### Search over strain along [001] under uniaxial stress for a set volume per atom of TaNbMoSi6 (P2)

Question: at which strain along [001] under uniaxial stress does the volume per atom of TaNbMoSi6 (P2) reach 14.197 Å³, within 0.010 Å³? Calculations with PBEsol in GPAW are used to find out. Calculations are limited to -1, 0, +1 and +2 %.

Starting at 0 %, the calculation gives 14.017 Å³. So far the value is too low. Known from physics: stretching a crystal usually gives it more volume. Next run uses +2 % and gives 14.202 Å³. Target reached, and the search ends after two runs. Interpolation between the runs puts exactly 14.197 Å³ at about +1.95 %.